The question is which of 10 crystals of space group R3m reaches an elastic constant C13 of 28.21 GPa within 2.00 GPa. Calculations with MACE-MPA-0 in MACE address one candidate at a time. For each candidate, the mean nearest-neighbour distance is already available from earlier calculations. Values are listed below.

```
candidate,mean nearest-neighbour distance (Å)
Mg4Te2SeS,2.6232
CaZrPI,2.7825
MnFeNiPt,2.5491
PtPbTeS,2.7377
V2Ga2Fe3Co,2.4808
Al4As3P,2.4392
Mg5Se2S3,2.5013
Zn3CdO4,2.0183
ZrGeC2,2.0467
MgAlGaSe4,2.4965
```

Earlier results for crystals of space group R3m show that those with a larger mean nearest-neighbour distance mostly have a lower elastic constant C13. This guides the choice of candidates.

Candidate 1, Mg5Se2S3: elastic constant C13 34.18 GPa.

A candidate with a larger mean nearest-neighbour distance should bring the value down. The next one is MnFeNiPt, whose mean nearest-neighbour distance is 2.5491 Å, and it gives 65.43 GPa.

The value for MnFeNiPt departs from the target, against expectation from mean nearest-neighbour distance. Other factors matter. The search continues. A candidate with a larger mean nearest-neighbour distance should bring the value down. The next one is CaZrPI, whose mean nearest-neighbour distance is 2.7825 Å, and it gives 29.28 GPa.

With a target of 28.21 GPa, this crystal meets the criterion, and no further crystals are needed.